# Screening crystals of three elements for a target maximum zone-centre phonon frequency without LO shift

The aim is to find which of 12 crystals of three elements has a maximum zone-centre phonon frequency without LO shift of 744.4 cm⁻¹, within 20.0 cm⁻¹. The maximum zone-centre phonon frequency without LO shift is calculated with PBE in VASP, one candidate at a time. Previous calculations supply the volume per atom of all candidates, as shown in the table below.

\begin{tabular}{lr}
\hline
candidate & volume per atom (Å³) \\
\hline
ZrSi5N8 (R-3m) & 9.42 \\
Cu3Ag3N2 (P-4m2) & 17.08 \\
ZnHgSe2 (P6\_3mc) & 27.08 \\
ScNbH2 (Pmmm) & 11.65 \\
Al4As3P (Amm2) & 22.84 \\
TiAlMo (P3m1) & 16.22 \\
Ti2PBr (P-6m2) & 17.10 \\
AgBiO2 (Pmc2\_1) & 16.82 \\
SrSb2O6 (P-31m) & 15.07 \\
LaLuO3 (I4/mcm) & 14.65 \\
CoNi3Si8 (Pmmm) & 13.19 \\
InCu3O2 (P2) & 16.16 \\
\hline
\end{tabular}

Previous work on crystals of three elements indicates that a larger volume per atom usually accompanies a lower maximum zone-centre phonon frequency without LO shift. This relation helps decide which candidate to try next.

The search starts with Ti2PBr. Its calculated maximum zone-centre phonon frequency without LO shift is 369.1 cm⁻¹.

As the result falls short of the target, we turn to a crystal with a smaller volume per atom, namely ScNbH2 (11.65 Å³), which yields 1406.3 cm⁻¹.

A straight line through the last two results puts the target at a volume per atom of about 15.13 Å³. Of the candidates left, SrSb2O6 (15.07 Å³) comes nearest, and it gave 629.3 cm⁻¹.

A straight line through the last two results puts the target at a volume per atom of about 14.56 Å³. Of the crystals left, LaLuO3 comes nearest (14.65 Å³), and it gives 747.6 cm⁻¹.

After four runs, the target is reached: LaLuO3 gives 747.6 cm⁻¹, close enough to 744.4 cm⁻¹.